For Li2AlGaO4 (C2/m), the question is which biaxial strain in the (010) plane gives a mean nearest-neighbour distance of 1.9439 Å within 0.0030 Å. Each run is a PET-OMAD-S+D3(BJ) calculation in UPET 0.3.1. Calculations are available only at -3, -1.5, 0, +1.5 and +3 %.

The first run, at 0 %, gives 1.9607 Å. The last result is too high. As stretching a crystal usually moves its atoms apart, the next candidate is -3 %, whose run gives 1.9230 Å. A straight line through the last two runs reaches the target at about -1.3 %. The nearest available setting, -1.5 %, gives 1.9422 Å. This satisfies the tolerance. No more settings are tried.